For SiGeO4 (I4_1md), which strain along [001] under uniaxial stress brings the mean nearest-neighbour distance to 1.804 Å, within 0.001 Å? We calculate it with PET-OMat-S, using UPET 0.3.1. Only 0, +0.75, +1.5 and +2.25 % are possible settings for a run here.

The first calculation is at +1.5 %, and it gives 1.811 Å.

The current value is too high, and stretching a crystal usually moves its atoms apart. So the next run uses +0.75 %. The result is 1.804 Å.

That is within the tolerance, so the search stops here.